For Al4SbAs3 (P-43m) I look for the biaxial strain in the (001) plane that brings the mean nearest-neighbour distance to 2.529 Å, give or take 0.001 Å, using PBE in VASP. The settings available to me are 0, +0.75, +1.5 and +2.25 %, and no others.

The first setting I try is 0 %. Result: 2.523 Å. Stretching a crystal usually moves its atoms apart. With the current value too low, that points me to +1.5 %, and the run there gives 2.536 Å. A straight line through the last two runs reaches the target at about +0.69 %. The nearest available setting is +0.75 %, which gives 2.529 Å. That is within the tolerance, so I stop here after three runs.